## Controlling the exciton binding energy of MoO3 (P2_1/m) through the biaxial strain in the (001) plane

The question addressed here was at which biaxial strain in the (001) plane the exciton binding energy of MoO3 (P2_1/m) would equal 1.495 eV to within 0.040 eV. It was answered with HSE06+BSE calculations in VASP. Structural relaxation had been carried out beforehand with r2SCAN+rVV10, and those structures were used without change. The grid of settings comprised 0, +1.5, +3 and +4.5 % only.

Starting at +3 %, we obtained 1.583 eV. Since the value was above the target and one run gave no indication of direction, a second calculation was performed at +1.5 %, yielding 1.396 eV. The settings +1.5 % and +3 % are neighbours, and the target of 1.495 eV lay between their results. Neither result fell within the tolerance, so the search ended without a match. The closest was +3 % at 1.583 eV. A linear estimate between the two put the target near +2.3 %.